## Worked example: tuning the volume per atom of Al4GaAsP4 (R3m) through the pressure

Problem: at which pressure does the volume per atom of Al4GaAsP4 (R3m) reach 19.954 Å³, within 0.090 Å³? We answer this with PET-OMat-S calculations in UPET 0.3.1. Calculations are available only at the following settings: 0, 2, 4, 6 and 8 GPa.

A first calculation at 0 GPa returns 21.386 Å³. Recall that pressure lowers the volume per atom. The value so far being too high, the next run takes 2 GPa, and the result is 20.869 Å³. From a linear estimate based on the last two results, the target lies near 5.5 GPa. At 6 GPa, the closest setting, the result is 19.994 Å³. With this result inside the tolerance, the search ends after three runs.